# Finding the strain along [0001] under uniaxial stress at which HfMoN2 (P-6) reaches the wanted density

The task is to find the strain along [0001] under uniaxial stress giving HfMoN2 (P-6) a density of 10.83 g/cm³, to within 0.01 g/cm³. Runs are done with WC in SIESTA 5.4.2. Runs are possible only at 0, +1, +2 and +3 %.

We start at 0 % and obtain 10.90 g/cm³. It is known that stretching a crystal usually lowers its density. With the value too high, the next setting is +1 %, and it gives 10.83 g/cm³. The result meets the target of 10.83 g/cm³ within tolerance, and the search is complete.